Calculations with r2SCAN in VASP 6.6.1 were used to determine at which biaxial strain in the (010) plane the volume per atom of PdPt3Si3Ge (Pm) comes to 15.517 Å³, within 0.010 Å³. Runs are available at -0.5, 0, +0.5 and +1 % and at no other settings, which means the setting in question can only be one of these.

The search begins at 0 %, where the result is 15.383 Å³. It is known that stretching a crystal usually gives it more volume. With the current value too low, this pointed the search toward +1 %, and the run there gave 15.521 Å³. This satisfies the tolerance, and the search is complete.